## Finding the biaxial strain in the (001) plane at which PbClF (P4/nmm) reaches a given strain normal to the plane

The strain normal to the plane of PbClF (P4/nmm) depends on the biaxial strain in the (001) plane. We seek the setting that gives -2.360 %, within 0.500 %, using calculations with PBE in VASP 6.6.1. Calculations are available only at the following settings: -3, -1.5, +1.5 and +3 %.

The calculation at -1.5 %, our starting point, gives 2.301 %. Because a crystal that is stretched in a plane usually gets thinner across it, a result that is too high tells us on which side of the current setting to look. The next run uses +3 % and yields -3.973 %. From a linear estimate based on the last two runs, the target should be reached at about +1.8 %. The run at +1.5 %, the nearest possible setting, gives -2.055 %. The result therefore meets the target within the tolerance. In total, three runs were needed.